Target: a mean nearest-neighbour distance of 2.636 Å for Si2Sn (I4/mmm), within 0.002 Å. Variable: biaxial strain in the (110) plane. Method: PBEsol in VASP 6.6.1. The calculations can be done at -2.25, -1.5, -0.75 and 0 % and at no other setting.

First run: 0 %, giving 2.667 Å. Because stretching a crystal usually moves its atoms apart and the current value is too high, the next setting to try is -1.5 %. This yields 2.646 Å. By a linear estimate the target lies near -2.21 %. The nearest setting available is -2.25 %. Result: 2.635 Å. That meets the tolerance, and the search stops after three runs.

The table lists all runs described above, in the order they were made.

```
strain (%)  mean nearest-neighbour distance (Å)
0                                         2.667
-1.5                                      2.646
-2.25                                     2.635
```